Among 9 crystals of space group P-4m2, one with a maximum atomic spin moment of 2.00 μB, within 0.09 μB, is sought. Calculations use r2SCAN in the unnamed code, for one candidate at a time. All structures were first relaxed with PBEsol. The calculations here used those structures.

For each candidate, the density of states near the Fermi level is known from earlier work. The table collects these results.

<table>
<tr><th>candidate</th><th>DOS within 0.2 eV of the Fermi level (states/eV per atom)</th></tr>
<tr><td>Fe3C2F</td><td>0.638</td></tr>
<tr><td>MnCo4Ni3</td><td>0.720</td></tr>
<tr><td>FeCo3Ni3Pt</td><td>0.770</td></tr>
<tr><td>Cd2Co3Ni3N2</td><td>0.469</td></tr>
<tr><td>FeNi3PtIr3</td><td>0.991</td></tr>
<tr><td>Mn3FeNi3Pt</td><td>0.542</td></tr>
<tr><td>TiTaO4</td><td>0.391</td></tr>
<tr><td>V3C2F</td><td>0.550</td></tr>
<tr><td>Cr3C2F</td><td>0.420</td></tr>
</table>

Among crystals of space group P-4m2, earlier results link a higher density of states near the Fermi level to a larger maximum atomic spin moment in most cases. This guides the search. The first candidate is V3C2F. Its maximum atomic spin moment comes out at 0.94 μB. This lies below the target. We therefore try MnCo4Ni3, whose density of states near the Fermi level is higher, at 0.720 states/eV per atom. Its result is 3.30 μB. The last two results suggest, on a straight line, a density of states near the Fermi level of about 0.626 states/eV per atom. So Fe3C2F comes next, with 0.638 states/eV per atom. It gives 1.97 μB. This meets the target of 2.00 μB, so the search ends here.